# Adjusting biaxial strain in the (010) plane to reach a target volume per atom for Ga3InO6 (Cm)

At which biaxial strain in the (010) plane does the volume per atom of Ga3InO6 (Cm) come to 12.7 Å³ within 0.1 Å³? This was determined from a series of MACE-MPA-0 calculations performed with MACE. Runs are available at 0, +1.5, +3 and +4.5 % and at no other settings.

A calculation at +3 % gives a value of 12.4 Å³. Because stretching a crystal usually gives it more volume, a result that is too low points towards +4.5 %. The calculation at that setting gives 12.7 Å³. With the target of 12.7 Å³ now matched within the tolerance, the search ends after two runs.